This search looks among 10 crystals of space group I2_12_12_1 for a longitudinal speed of sound of 7.033 km/s within 0.200 km/s. Each candidate is calculated in turn with SevenNet-l3i5 in SevenNet.

Each candidate's mean nearest-neighbour distance, taken from earlier calculations, appears in the following table.

```
candidate,mean nearest-neighbour distance (Å)
SbNO,1.964
MgZnSiO4,1.750
PNO,1.585
LiInSeS,2.510
SiGeSnN4,1.817
SiTeS,2.291
CdSiSbAs,2.539
V2CoNiSiGe,2.347
AlGaAsP,2.404
AsNO,1.767
```

For crystals of space group I2_12_12_1, earlier results indicate that longitudinal speed of sound mostly falls where mean nearest-neighbour distance is larger. The search uses this to pick candidates.

For the first candidate, LiInSeS, the longitudinal speed of sound comes out at 3.708 km/s.

The value lies below the target. A candidate with a smaller mean nearest-neighbour distance is needed. SiGeSnN4, at 1.817 Å, gives 7.226 km/s.

The search is complete after two runs, since this crystal meets the target.